The goal here is to find, among 13 crystals of three elements, a crystal with a density of 2.928 g/cm³, within 0.200 g/cm³. Each candidate is calculated separately with PW91 in ABINIT 10.8.3. We already have the mean atomic mass for all candidates, as listed below.

```
candidate         structure  mean atomic mass (u)
Na3SI                 Pm-3m                 45.59
WSiC2                   R3m                 58.99
ZrTiO4                I-4m2                 33.85
Zn2TeSe               P-4m2                 84.33
TiWSi2                P-6m2                 71.97
BaZrO3     cubic perovskite                 55.31
HgZnTe2                 R3m                130.29
KNbO3                   R3m                 36.00
Zn2TeSe                P3m1                 84.33
NaLiH2               P4/mmm                  7.99
GaAlP2                P-4m2                 39.66
ZnCd3O4               P-43m                 58.33
PbTiO3                 P4mm                 60.61
```

We can narrow the search with a trend seen in earlier results for crystals of three elements: those with a higher mean atomic mass mostly also have a higher density.

The search starts with TiWSi2, which gives 7.930 g/cm³. The value lies above the target. We therefore choose a crystal with a lower mean atomic mass, namely NaLiH2 (7.99 u), which gives 1.152 g/cm³. The linear estimate from the last two results is a mean atomic mass of about 24.75 u. The closest remaining candidate is ZrTiO4, with 33.85 u, and it yields 4.300 g/cm³. After three runs, the search ends without a match. From the results so far and the rule that guided the search, the crystal we are looking for should have a mean atomic mass between 7.99 u and 33.85 u. However, none of the untried candidates falls in that range. The closest result was that of ZrTiO4, at 4.300 g/cm³.